We searched for the pressure that gave CuSiSb2 (P4/mmm) a volume per atom of 19.2 Å³, within 0.1 Å³. The calculations used PW91+SOC in VASP. The answer had to come from runs at 0, 2, 4 and 6 GPa. Those were the only settings allowed.

A first run at 0 GPa came out at 20.7 Å³. The current value was too high. The next step followed from the fact that pressure lowers the volume per atom. We chose 4 GPa. It gave 19.6 Å³. From the last two runs, a straight line gave about 5.5 GPa. We took 6 GPa, the closest available. It gave 19.2 Å³. This lay within the tolerance of the target, so we stopped.